## The volume per atom of BaTi2PbO6 (Amm2) as a function of pressure

To determine the pressure that gives BaTi2PbO6 (Amm2) a volume per atom of 12.3 Å³ (within 0.1 Å³), I performed calculations with PBEsol in VASP 6.6.1. The available data are limited to the settings 0, 3, 6 and 9 GPa.

The run at 9 GPa, with which I began, gives 11.9 Å³. It is known that pressure lowers the volume per atom. With the current value too low, this points me towards 3 GPa, where the result is 12.3 Å³. That is close enough to 12.3 Å³, and the search is complete.